Determination of the biaxial strain in the (001) plane at which K2TaBr6 (Fm-3m) attains a prescribed strain normal to the plane

The question addressed here is which biaxial strain in the (001) plane yields a strain normal to the plane of −1.900 % for K2TaBr6 (Fm-3m), within 0.200 %. It is answered by PET-MAD-S 1.6 calculations in UPET. The settings accessible to the calculations are restricted to -1.5, -0.75, +0.75 and +1.5 %.

Starting at +0.75 %, the calculation yields −0.904 %.

Because a crystal that is stretched in a plane usually gets thinner across it, and the current value is too high, the search was moved to +1.5 %. There, −1.774 % was obtained. Since the deviation from −1.900 % is within the tolerance, this setting was accepted and the search was terminated after two runs.